Search for a target density among crystals of space group P2_1 that contain oxygen

This section searches 12 crystals of space group P2_1 that contain oxygen for one whose density is 5.552 g/cm³, within 0.200 g/cm³. Each candidate is calculated separately with PET-MAD-S 1.6 in UPET 0.3.1.

For each candidate, the mean atomic mass is known in advance. The values are:

```
candidate  mean atomic mass (u)
Hf2S3O                       78
AlPO4                        20
WMoO6                        47
ZrHfO4                       56
AlGaO3                       29
HfTiO4                       48
GeCN2O                       26
ScTaO4                       48
SiO2                         20
ZnI2O6                       46
SiCO4                        17
Cd3Se3O10                    46
```

Previous results for crystals of space group P2_1 that contain oxygen show mean atomic mass and density rising together in most cases, those with a higher mean atomic mass having a higher density. This was used to direct the search.

Starting with Cd3Se3O10, the calculated value is 5.317 g/cm³. The result lies below the target, so ScTaO4, whose mean atomic mass is higher at 48 u, is calculated next. It yields 7.365 g/cm³. The result lies above the target, so WMoO6, whose mean atomic mass is lower at 47 u, is calculated next. It yields 5.691 g/cm³. As the result lies within the tolerance, the search ended with this crystal.